Which pressure gives VCuBr2F (P2/m) the wanted lattice parameter c

I want the pressure at which VCuBr2F (P2/m) has a lattice parameter c of 6.946 Å, to within 0.020 Å. To find it, I run r2SCAN calculations in VASP. The settings available to me are 0, 2.5, 5 and 10 GPa, and nothing in between.

My first calculation is at 0 GPa, and the result is 7.160 Å. The result is too high. I know that pressure usually shortens the lattice parameters, so the next setting is 2.5 GPa. It gives 7.044 Å.

I draw a straight line through the last two results. It meets the target near 4.6 GPa, so I run at 5 GPa, the closest setting, and get 6.958 Å. The result lies within the tolerance, and I end the search.